### Searching crystals of space group I4/mmm for a chosen mean nearest-neighbour distance

The question is which of 12 crystals of space group I4/mmm has a mean nearest-neighbour distance of 2.531 Å, within 0.030 Å. The mean nearest-neighbour distance is calculated for one candidate at a time with PBEsol in Quantum ESPRESSO.

The mean atomic mass of each candidate is already known. The table lists it.

| candidate | mean atomic mass (u) |
|---|---|
| Sr2Bi | 128.1 |
| TiIn2 | 92.5 |
| Al2Pt | 83.0 |
| Pb4Sb2O | 155.5 |
| ZrGa3 | 75.1 |
| LaRh2B2C | 63.1 |
| HfRu2Si2 | 87.4 |
| Hf2Mo3N5 | 71.5 |
| Ba2RuO4 | 62.8 |
| Ir2Si2Ge | 102.6 |
| Ti2VC3 | 30.5 |
| Mn3Al | 47.9 |

This search draws on earlier results for crystals of space group I4/mmm. In those, the mean nearest-neighbour distance was mostly larger when the mean atomic mass was higher. The next candidate is chosen accordingly. First, Sr2Bi is calculated. It gives 3.402 Å. This is above the target. The next candidate should have a lower mean atomic mass. The choice is Mn3Al (47.9 u), which gives 2.532 Å. With this result the search is complete after two runs. This crystal is the answer.